Search among crystals of four elements for a target mean nearest-neighbour distance

This search looked among 9 crystals of four elements for one with a mean nearest-neighbour distance of 2.12 Å, within 0.03 Å. Candidates were calculated one after another using r2SCAN in VASP 6.6.1.

The following table lists the mean atomic mass of each candidate, which was known before any calculation.

```
candidate	structure	mean atomic mass (u)
NaIn3P2Te2	P-4m2	85.57
CdSi2SnO6	C2/c	38.33
TiNbCN	P4/mmm	41.70
SrLaGaO4	I4mm	51.46
VW2Si4Ge2	C2/m	75.14
Al2InBP4	P3m1	37.94
Ba3AlPO7	P6_3mc	48.49
NiCu3Se2S2	Cmm2	58.92
TaAlCoCu	Pmm2	82.60
```

Candidates were chosen using a trend seen in earlier results for crystals of four elements, where a higher mean atomic mass mostly came with a larger mean nearest-neighbour distance.

The first calculation, for VW2Si4Ge2, gave a mean nearest-neighbour distance of 2.59 Å.

The result was above the target, and the next candidate was chosen with a lower mean atomic mass. This was Ba3AlPO7 (48.49 u), which gave 1.85 Å.

The straight line through the two latest results met the target at a mean atomic mass of about 58.21 u, and NiCu3Se2S2, at 58.92 u, was the nearest candidate left. It gave 2.26 Å.

A straight line through the last two results put the target at a mean atomic mass of about 55.36 u. Of the crystals left, SrLaGaO4 came nearest (51.46 u), and it gave 2.12 Å.

This was the crystal that had been looked for, and the search ended after four runs.